### Searching crystals that contain silver for a crystal with a target Fermi velocity

I wanted to find which of 12 crystals that contain silver has a Fermi velocity of 7.08 ×10⁵ m/s, within 0.40 ×10⁵ m/s, calculating the Fermi velocity for one candidate at a time with AM05 in VASP. The table below gives the volume per atom of each candidate, taken from earlier calculations.

| candidate | structure | volume per atom (Å³) |
|---|---|---|
| AlAgPtRu | F-43m | 14.51 |
| AgAu | Pmmn | 16.77 |
| AlCuAg | P3m1 | 14.52 |
| Zr2Ag | I4/mmm | 20.58 |
| AgAu | P4/mmm | 16.71 |
| MgAg | CsCl type | 17.79 |
| AlAgPtRh | Pmmm | 14.52 |
| ZnAg | CsCl type | 15.17 |
| AgPt | Pmmn | 15.67 |
| InCuAgRh | Pmmm | 15.22 |
| CoCu2Ag | Pmm2 | 12.55 |
| AgSn3 | I4/mmm | 23.87 |

Among crystals that contain silver, earlier results indicate that a larger volume per atom usually comes with a higher Fermi velocity. This tells me which candidate to try.

I began with AlAgPtRh, whose Fermi velocity I calculated as 3.51 ×10⁵ m/s.

Since the value falls short of the target, I took AgAu (Pmmn), whose volume per atom is larger at 16.77 Å³. The result was 11.35 ×10⁵ m/s.

Linear estimate: volume per atom of about 15.54 Å³. Nearest remaining candidate: AgPt, 15.67 Å³. Result: 6.99 ×10⁵ m/s.

This is the crystal the search was meant to find, and no further candidates need checking.